The objective was an electron affinity of 2.79 eV (tolerance 0.01 eV) for AlN (wurtzite), adjusted through the thickness of a film with (10-10) faces. Runs were done in VASP 6.6.1 with rSCAN. The crystal structures had been relaxed with PBEsol beforehand. Runs were restricted to 5.4, 8.1, 10.8 and 13.5 Å.

The starting point was 5.4 Å. The result was 3.01 eV. The initial setting was at one end of the range, and the result was too high. All remaining candidates lay on one side of it. The next run used 10.8 Å and gave 2.85 eV. The step had not gone far enough. Going on to 13.5 Å gave 2.79 eV. This was within the tolerance, and the search ended after three runs.